Let us find the biaxial strain in the (001) plane at which YSc2InN4 (P2/m) reaches a volume per atom of 13.008 Å³, to within 0.030 Å³. We try settings one at a time, calculating each with MACE 0.3.16 at the MACE-MPA-0 level. For this exercise, a calculation can be done at 0, +0.75, +1.5 and +2.25 %, but not in between or beyond these values.

At 0 %, the first calculation gives 12.621 Å³. The current value is too low, and stretching a crystal usually gives it more volume. Both together point to +1.5 % as the next setting. Running it gives 12.918 Å³. The last two runs define a straight line that meets the target at around +1.95 %. At +2.25 %, the closest setting, we get 13.066 Å³. The search ends without a match. The target of 13.008 Å³ falls between +1.5 % and +2.25 %, two neighbouring settings, and neither is close enough. The better of them is +2.25 %, at 13.066 Å³. A straight line between their results crosses the target at about +1.96 %.

All of the runs so far are collected in the following table, listed in the order they were made.

| strain (%) | volume per atom (Å³) |
|---|---|
| 0 | 12.621 |
| 1.5 | 12.918 |
| 2.25 | 13.066 |